To find a crystal among 10 crystals that contain cobalt whose density of states near the Fermi level is 0.997 states/eV per atom, within 0.030 states/eV per atom, we run PBEsol calculations in FLEUR for one candidate at a time. All structures were first relaxed with PBE and then used as they were.

The mean atomic mass of each candidate is already known and is listed below.

| candidate | structure | mean atomic mass (u) |
|---|---|---|
| Al3CoNiIr | P3m1 | 65.1 |
| Co2CuRu | P-6m2 | 70.6 |
| CoPtRuSi6 | I4mm | 58.2 |
| Fe3CoB4 | Imm2 | 33.7 |
| CoRh | WC type | 80.9 |
| FeCo9 | P-6m2 | 58.6 |
| CoPt | CsCl type | 127.0 |
| CoSi2 | fluorite | 38.4 |
| FeCoPt2 | Pmmm | 126.2 |
| Ti2Al3Co3 | P-4m2 | 44.2 |

Earlier results help here. Among crystals that contain cobalt, those whose mean atomic mass is higher mostly have a density of states near the Fermi level that is higher, and this guides the choice.

We begin with CoSi2, which gives 0.354 states/eV per atom. This is too low, so we turn to a crystal with a higher mean atomic mass: CoRh, with 80.9 u. It gives 1.146 states/eV per atom. The last two results, taken along a straight line, point to a mean atomic mass of about 72.9 u. Among those left, Co2CuRu with 70.6 u is nearest, and it gives 0.978 states/eV per atom. That settles the search: this crystal is the one that was looked for.